Strain along [1-100] under uniaxial stress required for a target volume per atom in TaN (WC type)

Calculations with vdW-DF, carried out in SIESTA 5.4.2, were used to determine the strain along [1-100] under uniaxial stress at which the volume per atom of TaN (WC type) equals 11.307 Å³ within 0.008 Å³. Calculations are available only at the following settings: 0, +0.8, +1.6 and +2.4 %.

Starting at 0 %, the value obtained is 11.204 Å³. As stretching a crystal usually gives it more volume, and the value obtained so far was too low, the search continued with +0.8 %. The result was 11.257 Å³. A linear estimate from the last two results places the target near +1.55 %. The closest setting, +1.6 %, gives 11.312 Å³. The search therefore ends, having required three runs in total.

The following table gives all runs described above, in the order in which they were made.

| strain (%) | volume per atom (Å³) |
|---|---|
| 0 | 11.204 |
| 0.8 | 11.257 |
| 1.6 | 11.312 |